**Finding the biaxial strain in the (001) plane that gives AgMo (Cmmm) the density we want**

For AgMo (Cmmm), we look for the biaxial strain in the (001) plane that brings the density to 10.29 g/cm³, within 0.01 g/cm³. Each run uses MACE-MPA-0 in MACE. The settings we can actually compute are -1.6, -0.8, 0, +0.8 and +1.6 %, and that is the full list.

Our first try is at 0 %, and it comes out at 10.22 g/cm³. Right now we are too low. Here the physics helps: stretching a crystal usually lowers its density. That points us to -1.6 %, which gives 10.37 g/cm³. We take a linear estimate through the last two runs: about -0.75 %. The nearest available setting, -0.8 %, gives 10.30 g/cm³. That falls inside the tolerance around the target, and we are done after three runs.